### The share of C replaced by Si that gives C (diamond) a chosen lattice parameter a

The target is a lattice parameter a of 5.2251 Å for C (diamond), within 0.0900 Å. The setting to vary is share of C replaced by Si. Each run uses PET-MAD-S 1.6 in UPET 0.3.1. The settings at which a calculation may be performed are restricted to 0, 37.5, 50, 87.5 and 100 %.

The first run is at 50 %. It gives 4.3578 Å.

The value is below the target. The direction is not yet known. A second run at 87.5 % gives 5.1659 Å. This is within the tolerance. The search ends here.